Calculations with PET-OMAD-S, carried out in UPET, were used to determine the strain along [11-20] under uniaxial stress at which the volume per atom of VB2 (P6/mmm) equals 7.63 Å³ within 0.01 Å³. Calculations are available only at the following settings: -0.75, 0, +0.75 and +1.5 %.

A first calculation at +1.5 % gives 7.73 Å³. As stretching a crystal usually gives it more volume, and the value obtained so far was too high, the search continued with 0 %. The result was 7.66 Å³. A linear estimate from the last two results places the target near -0.64 %. The closest setting, -0.75 %, gives 7.63 Å³. As the result falls within the tolerance, the search is complete.